Which of 12 crystals of space group Pnma has a linear thermal expansion coefficient at 300 K of 8.2 ×10⁻⁶/K? A deviation of up to 0.5 ×10⁻⁶/K is accepted. The linear thermal expansion coefficient at 300 K is computed with PET-OMAD-S in UPET 0.3.1, for one crystal after another. Each candidate has a shear modulus from earlier calculations. These values are collected in the following table.

| candidate | shear modulus (GPa) |
|---|---|
| NiB | 110.8 |
| CoB | 162.9 |
| ZrPtSi | 93.3 |
| Mg2Ge | 21.6 |
| NbPdSi | 80.3 |
| ZrNiSi | 94.7 |
| ZrPdSi | 86.4 |
| Sr2Ge | 21.0 |
| CaH2 | 31.9 |
| HfWSi | 118.2 |
| LaSi | 31.8 |
| TlAgTe | 10.0 |

For crystals of space group Pnma, earlier results show a trend. Where the shear modulus is higher, the linear thermal expansion coefficient at 300 K is mostly smaller. The choice of candidates follows this trend. The search starts with TlAgTe. The result is 15.7 ×10⁻⁶/K. The value exceeds the target. A crystal with a higher shear modulus is chosen next: NbPdSi, at 80.3 GPa. It gives 9.2 ×10⁻⁶/K. The linear estimate through the last two points is a shear modulus of about 91.1 GPa. No remaining candidate matches it exactly. ZrPtSi is nearest, at 93.3 GPa, and gives 8.6 ×10⁻⁶/K. This crystal is the one that was looked for. The search ends here.